Looking through crystals that contain tellurium for a given density

We want a crystal with a density of 5.742 g/cm³, give or take 0.070 g/cm³, from a set of 13 crystals that contain tellurium. Each candidate gets its own Stillinger-Weber calculation in LAMMPS.

The candidates and their known mean atomic mass are as follows.

| candidate | structure | mean atomic mass (u) |
|---|---|---|
| Cd3HgTe2SeS | P3m1 | 113.01 |
| Zn3CdHgTe5 | Cm | 114.71 |
| Zn2HgTe3 | P1 | 119.02 |
| Zn4Hg2TeSe5 | P3m1 | 98.76 |
| Cd5HgTeSe5 | P3m1 | 107.09 |
| Cd2Hg3Te4Se | Imm2 | 141.60 |
| Zn3CdTe3Se | P3m1 | 96.29 |
| ZnCdTe2 | Pmc2_1 | 108.25 |
| Zn3Cd3Te2Se2S2 | Pm | 84.22 |
| Zn4Hg4TeSe3S4 | P3m1 | 97.29 |
| Cd5TeS4 | I-4m2 | 81.79 |
| Cd4Hg4TeSe4S3 | R3m | 111.98 |
| Hg2TeSe | P-4m2 | 151.94 |

Earlier results for crystals that contain tellurium show that those with a higher mean atomic mass mostly have a higher density. We use this to choose the next candidate.

1. The search opens with Zn2HgTe3, whose density is 6.954 g/cm³.
2. That is above the target. A crystal with a lower mean atomic mass should help, so Zn3Cd3Te2Se2S2 (84.22 u) is next, giving 5.380 g/cm³.
3. The linear estimate is a mean atomic mass of about 92.22 u. Zn3CdTe3Se, whose mean atomic mass is 96.29 u, comes nearest and gives 5.688 g/cm³.

This is the crystal we were looking for, so the search stops here.